This section looks for the biaxial strain in the (001) plane that gives HfNiMo (Imma) a volume per atom of 15.99 Å³, allowing a tolerance of 0.01 Å³. The calculations were carried out with SevenNet-0 in SevenNet. It should be said that runs could only be carried out at -1.5, -1, -0.5 and 0 %, and no intermediate settings were considered.

I started at -1 %, which gives 16.02 Å³. It is known that stretching a crystal usually gives it more volume. As the result up to this point was too high, this pointed towards -1.5 %, which gave 15.99 Å³. The result is within the tolerance of the target, so the search finished after two runs.